Screening crystals that contain oxygen for a target longitudinal speed of sound

Sought is the one among 11 crystals that contain oxygen whose longitudinal speed of sound equals 6.559 km/s within 0.100 km/s. Each candidate is calculated in turn with MACE-MPA-0 using MACE. Already available for all candidates is the mean atomic mass, listed here.

| candidate | mean atomic mass (u) |
|---|---|
| HfGeO4 (Cmmm) | 52.5 |
| CdBi2O6 (P4_2/mnm) | 69.6 |
| LuYTa2O8 (C2) | 62.8 |
| Al2GaInO6 (P-3m1) | 33.5 |
| GaInCu2O4 (P2/m) | 47.0 |
| Mg2Zn5CdO8 (Cm) | 38.5 |
| Cd2SnO4 (spinel) | 58.2 |
| KLaTi2O6 (Fm-3m) | 37.0 |
| ZrSi3O8 (Cmmm) | 25.3 |
| Li2TaNbO6 (Pmm2) | 38.4 |
| BaNb2PbO6 (Fm-3m) | 62.6 |

Since earlier results for crystals that contain oxygen show a lower longitudinal speed of sound mostly where the mean atomic mass is higher, the candidates are chosen with this in mind.

1. The first candidate is ZrSi3O8, with a longitudinal speed of sound of 9.973 km/s.
2. The next candidate, HfGeO4, has a higher mean atomic mass (52.5 u), as the last result was too high. It gives 6.545 km/s.

With this crystal found, the search is complete after two runs.